The question is which biaxial strain in the (0001) plane brings the extinction coefficient at 589 nm of P (R-3m) to 4.06, with a tolerance of 0.02. It is answered with LDA calculations in Elk 10.4.9. Before the present calculations, each structure was relaxed with r2SCAN+D3(BJ). No runs can be made at settings other than -3, -2, -1 and 0 %.

The first run, at 0 %, gives 4.23. The first run used the setting at one end of the range. Its value was too high. Only settings on one side are left, so -2 % is next. It gives 4.07. This is within the tolerance, and the search ends here.